### Computational search for a given density in crystals of two elements

The search concerns which of 9 crystals of two elements has a density of 3.155 g/cm³ to within 0.100 g/cm³. Candidates are evaluated one by one using r2SCAN+D3(BJ) in GPAW. Known values of the mean atomic mass are given for all candidates in the following table.

| candidate | structure | mean atomic mass (u) |
|---|---|---|
| HBr | Cmc2_1 | 40 |
| LiI | rock salt | 67 |
| InSe | P6_3/mmc | 97 |
| CuS | wurtzite | 48 |
| CuSe | Pmmn | 71 |
| In2O3 | R-3c | 56 |
| GeS2 | CdI2 type | 46 |
| PbI2 | P6_3mc | 154 |
| SbI3 | P6_3 | 126 |

In previous results for crystals of two elements, the mean atomic mass and the density tend to rise together, so a higher mean atomic mass is taken to indicate a higher density when candidates are selected. The search begins with CuS, for which a density of 4.662 g/cm³ is calculated. The result lies above the target, and the next candidate is therefore HBr, whose mean atomic mass is lower at 40 u. A value of 3.130 g/cm³ is obtained. This crystal is therefore the one sought, and the search was ended after two runs.